**Looking for a target Debye temperature among crystals of space group R3m**

Take 14 crystals of space group R3m. We're looking for a Debye temperature of 135 K, to within 10 K. We compute one candidate at a time, with PET-OMat-S+D3(BJ) in UPET.

First, the mean nearest-neighbour distance of each candidate. These come from earlier calculations.

| candidate | mean nearest-neighbour distance (Å) |
|---|---|
| Zn2BeS3 | 2.21 |
| Ga7Sb3As4 | 2.51 |
| MgZn4Se4S | 2.43 |
| BiSb7Te12 | 3.02 |
| MgHgTe2 | 2.79 |
| Mg2AsBr | 2.56 |
| AlGa4Sb5 | 2.65 |
| Mg2AsI | 2.60 |
| Bi3Sb5 | 2.96 |
| Hg2TeSe | 2.72 |
| AlGa4As3P2 | 2.40 |
| Ga4In3P7 | 2.40 |
| Y2Sc2InN5 | 2.32 |
| HgZnTe2 | 2.71 |

Here is a useful trend. Among crystals of space group R3m, when the mean nearest-neighbour distance is larger, the Debye temperature is mostly lower. Earlier results show this. We follow it.

First candidate: Mg2AsBr. Result: 200 K. That's above the target. We go for a larger mean nearest-neighbour distance: HgZnTe2, with 2.71 Å. Result: 162 K. Linear estimate: a mean nearest-neighbour distance of about 2.82 Å. Closest remaining: MgHgTe2, at 2.79 Å. Value: 144 K. That is within the tolerance of the target. So we have found it, after three runs.